To find a crystal among 12 crystals of three elements with an elastic constant C12 of 88.73 GPa, within 5.00 GPa, the candidates were calculated one by one with N12, using VASP. For each candidate, the formation energy from earlier calculations is collected in the table below.

```
candidate         structure  formation energy (eV/atom)
BaGeO3     cubic perovskite                     −2.1310
AlAuTe2               I-42d                     −0.1881
BaTiO3     cubic perovskite                     −3.0554
MgHgTe2               I-42d                     −0.3895
MgSiO3                  R3c                     −2.6648
MgTiO3                  R3c                     −2.8915
BeCu3S4               P-43m                     −0.2809
BaSiO3     cubic perovskite                     −2.5368
Sb2SeO2              I4/mmm                     −0.8931
LiGaSe2               I-42d                     −0.8466
MgHgS2                 R-3m                     −0.6239
LuAuO2             P6_3/mmc                     −2.1683
```

Earlier results for crystals of three elements showed that those with a higher formation energy mostly had a lower elastic constant C12, and this guided the choice of candidates. The first candidate was BaSiO3, whose elastic constant C12 came out as 162.19 GPa. To bring the value down, the search moved to a higher formation energy: Sb2SeO2, with −0.8931 eV/atom, gave 88.86 GPa. With this result the crystal being looked for had been found, after two runs.